# Biaxial strain in the (010) plane as a control on the strain normal to the plane of ZrHf4Ti3O4 (Cm)

The aim here is to find the biaxial strain in the (010) plane at which ZrHf4Ti3O4 (Cm) attains a strain normal to the plane of 0.58 %, to within 0.10 %. The strain normal to the plane is computed with PBEsol in VASP. No settings other than -1.6, -0.8, +0.8 and +1.6 % were considered in the runs.

A first calculation at +1.6 % gives a value of -1.03 %. The current value is too low, and the physics offers a clear guide here: a crystal that is stretched in a plane usually gets thinner across it. Following this, the search turns to +0.8 %, where the value is -0.53 %.

From a linear estimate based on the last two runs, the target should lie near -0.98 %. A run at the nearest available setting, -0.8 %, gives 0.55 %. With the result now inside the tolerance, the search ends. It required three runs in all.

For reference, all of these runs are collected in the following table in the order they were made.

```
strain (%)  normal strain (%)
1.6                     -1.03
0.8                     -0.53
-0.8                     0.55
```